## Tuning the density of Ga2PN (P3m1) by biaxial strain in the (0001) plane

I wanted to know at which biaxial strain in the (0001) plane the density of Ga2PN (P3m1) reaches 5.111 g/cm³, within 0.006 g/cm³. I answered this with calculations using LDA in SIESTA 5.4.2. The answer has to come from runs at -1.5, -1, -0.5 and 0 %, as I cannot run at any other setting.

The first run, at 0 %, gives 4.998 g/cm³. The current value is too low. From physics, stretching a crystal usually lowers its density. The next setting is therefore −1 %, and there the value is 5.076 g/cm³.

Drawing a straight line through the last two points puts the target at about −1.45 %. At −1.5 %, the closest available setting, the result is 5.115 g/cm³. The result meets the target of 5.111 g/cm³ within the tolerance, so the search ends after three runs.

The table below records every run, in the order in which I performed them.

| strain (%) | density (g/cm³) |
|---|---|
| 0 | 4.998 |
| −1 | 5.076 |
| −1.5 | 5.115 |